## Sifting through crystals of space group R3m for a given minimum direct gap

Among 10 crystals of space group R3m, the aim is one with a minimum direct gap of 0.728 eV, give or take 0.060 eV. The minimum direct gap is calculated with r2SCAN in VASP for one candidate after another. Structural relaxation was done beforehand, with PBEsol.

The mean atomic mass of every candidate is already known and is listed below.

```
candidate    mean atomic mass (u)
AlGaIn2P4                      56
Be2Cd5S7                       57
HgZnTe2                       130
Mg5TeS4                        38
ScGa2InN4                      44
CaZnSeS                        54
SrHfO2                         75
Zn4PbS5                        63
Al4In3As4P3                    60
Al2In2As3P                     67
```

Guided by earlier results for crystals of space group R3m, the search relies on the finding that those with a higher mean atomic mass mostly show a smaller minimum direct gap.

Starting with Zn4PbS5, the calculation gives 1.505 eV. Above the target, then. Next in line is SrHfO2, chosen for its higher mean atomic mass of 75 u, and it gives 0.767 eV. This is the crystal the search was looking for, found after two runs.